# Finding a target electron affinity among films with (100) faces

Among 9 films with (100) faces, we look for one whose electron affinity equals 4.153 eV, within 0.020 eV, calculating one candidate after another with PBEsol+D3(BJ) in SIESTA. The crystal structures come from a prior relaxation with PBEsol.

The table below collects the band gap of the candidates from earlier calculations.

| candidate | crystal structure | film | band gap (eV) |
|---|---|---|---|
| Al3SbAs2(100) | Imm2 | 4.1 Å | 1.8 |
| GaIn2P3(100) | I-4m2 | 4.0 Å | 1.6 |
| Ga2InSb2P(100) | I-4m2 | 8.5 Å | 0.2 |
| AlGa2Sb3(100) | Imm2 | 8.7 Å | 0.6 |
| KCuS2(100) | Cmcm | 8.1 Å | 0.2 |
| Ag2GeS3(100) | Cmc2_1 | 5.8 Å | 1.6 |
| Al2O3(100) | C2/m | 11.5 Å | 4.3 |
| AgAuTe(100) | Cmcm | 8.8 Å | 0.6 |
| Ga3As2P(100) | Pmn2_1 | 4.0 Å | 1.7 |

Earlier results for films with (100) faces show that those with a larger band gap mostly have a smaller electron affinity. This guides the choice of the next candidate.

First, we calculate Ga3As2P(100) and obtain 3.577 eV. Since the value is too low, the next choice is Ga2InSb2P(100), with a smaller band gap of 0.2 eV. The calculation returns 4.170 eV. With this result, the crystal matches the target, and the search finishes.